### Finding the biaxial strain in the (001) plane that gives CdGeH2O4 (Pm) a chosen band gap

The question is at which biaxial strain in the (001) plane the band gap of CdGeH2O4 (Pm) reaches 1.486 eV, within 0.004 eV. Calculations with PBE in GPAW 26.7.0 answer it. Before these calculations, all structures were relaxed with PBEsol. The permitted settings are -3, -2, -1 and 0 %. Runs at other settings are not possible.

Run one is at 0 %. It gives 1.425 eV.

The first setting tried was the outermost one available. The value it produced was too low. Only one direction is left open. The next run uses -1 % and returns 1.456 eV.

By a linear estimate, the target lies near -2.0 %. The next run uses -2 %, which is nearest. It gives 1.484 eV.

This is close enough to the target. No further runs are needed.